We looked for a volume per atom of 15.92 Å³, within 1.00 Å³, among 11 crystals with the cubic perovskite structure. One candidate at a time was calculated with PBEsol in Quantum ESPRESSO 7.5.

The table below gives the known mean atomic mass for each candidate.

| candidate | mean atomic mass (u) |
|---|---|
| CsTiF3 | 47.55 |
| CsCdH3 | 49.67 |
| NaCaBr3 | 60.56 |
| RbFeF3 | 39.66 |
| CsCdF3 | 60.46 |
| CsSnI3 | 126.46 |
| GeSiO3 | 29.74 |
| CrTlF3 | 62.67 |
| TlHgBr3 | 128.94 |
| BeHgF3 | 53.32 |
| CsCaCl3 | 55.87 |

Among crystals with the cubic perovskite structure, a higher mean atomic mass mostly goes with a larger volume per atom, according to earlier results. We use this to guide the search.

1. NaCaBr3 was calculated first and gave a volume per atom of 34.69 Å³.
2. Since the value was above the target, we chose a crystal with a lower mean atomic mass. The choice was GeSiO3, at 29.74 u, which gave 9.14 Å³.
3. A straight line through the last two results puts the target at a mean atomic mass of about 37.92 u. Of the remaining candidates, RbFeF3 comes nearest, at 39.66 u, and it gave 14.12 Å³.
4. From the last two results, a linear estimate puts the target at a mean atomic mass of roughly 43.25 u. Among those left, CsTiF3 is nearest with 47.55 u. It yielded 15.52 Å³.

The search ended with CsTiF3, which gave 15.52 Å³ and met the target of 15.92 Å³.